The task is to find the strain along [110] under uniaxial stress that brings the minimum direct gap of BaTiO3 (cubic perovskite) to 1.798 eV, within 0.007 eV. Each run is a calculation with PBE in CP2K. The allowed settings are -2.4, -1.6, -0.8 and 0 %, and no others.

The first run is at 0 %. It gives 1.842 eV. The first setting lies at the end of the range. Its value is too high. So the search continues on the one side that is left, with -1.6 %. This gives 1.755 eV.

A straight line through the last two runs reaches the target at about -0.81 %. The nearest available setting is -0.8 %. It gives 1.800 eV. The tolerance is met. The search took three runs.

All runs from this exercise are collected in the following table. The order is the order of calculation.

| strain (%) | minimum direct gap (eV) |
|---|---|
| 0 | 1.842 |
| -1.6 | 1.755 |
| -0.8 | 1.800 |